Which crystal, of 10 crystals of space group R3, reaches a minimum optical phonon frequency of 92.0 cm⁻¹, within 3.0 cm⁻¹? Candidates are calculated singly with PBE in the unnamed plane-wave code. Earlier calculations give the bulk modulus of each candidate:

```
candidate	bulk modulus (GPa)
ZnCdSn2O6	125.58
VCr2AlO6	218.26
Li2TaAsO6	149.95
Ge3Sn3N8	122.04
LuScAlBiO6	147.34
Li2TaPO6	173.79
Li2TaSbO6	135.66
Al3BiO6	172.09
LaGaBi2O6	91.48
K3SI	10.22
```

For crystals of space group R3, earlier results link a higher bulk modulus to a higher minimum optical phonon frequency in most cases, which helps pick the next candidate. LuScAlBiO6 comes first. Its minimum optical phonon frequency is 108.7 cm⁻¹. Since the value is too high, Li2TaSbO6 is tried next for its lower bulk modulus of 135.66 GPa. It gives 154.6 cm⁻¹. The result of Li2TaSbO6 is further from the target, not closer. So more than the bulk modulus is at work. The search goes on. Since the value is too high, LaGaBi2O6 is tried next for its lower bulk modulus of 91.48 GPa. It gives 93.1 cm⁻¹. The result lies within the tolerance, so this is the crystal being sought.